**Target maximum zone-centre phonon frequency without LO shift in crystals of space group C2/m: a candidate search**

For 11 crystals of space group C2/m, the aim is to find one with a maximum zone-centre phonon frequency without LO shift of 381.2 cm⁻¹ (tolerance 10.0 cm⁻¹). The maximum zone-centre phonon frequency without LO shift was obtained one candidate at a time, using PET-OMat-S in UPET 0.3.1. Earlier calculations provide bulk modulus for all candidates, as summarised below.

```json
[
  {"candidate": "TiTaAl6", "bulk modulus (GPa)": 118.03},
  {"candidate": "RbKLu2S4", "bulk modulus (GPa)": 44.66},
  {"candidate": "Hf5NbN6", "bulk modulus (GPa)": 260.15},
  {"candidate": "Ta4Co7Ag", "bulk modulus (GPa)": 202.53},
  {"candidate": "Fe7Ni", "bulk modulus (GPa)": 141.92},
  {"candidate": "CaZrAl8", "bulk modulus (GPa)": 65.48},
  {"candidate": "Co4Ir", "bulk modulus (GPa)": 169.87},
  {"candidate": "CrCoB8", "bulk modulus (GPa)": 263.88},
  {"candidate": "ZnNiPt2", "bulk modulus (GPa)": 189.50},
  {"candidate": "NaLiGa8", "bulk modulus (GPa)": 39.26},
  {"candidate": "CsKCr4As4", "bulk modulus (GPa)": 47.70}
]
```

Earlier results for crystals of space group C2/m indicate that those with a higher bulk modulus mostly have a higher maximum zone-centre phonon frequency without LO shift, and the choice was guided by this. A first calculation for Co4Ir yields 246.5 cm⁻¹. This is too low, so a crystal with a higher bulk modulus is taken next: Ta4Co7Ag, with a bulk modulus of 202.53 GPa. It gives 387.7 cm⁻¹. With the target of 381.2 cm⁻¹ matched within tolerance, the search ends at this crystal after two runs.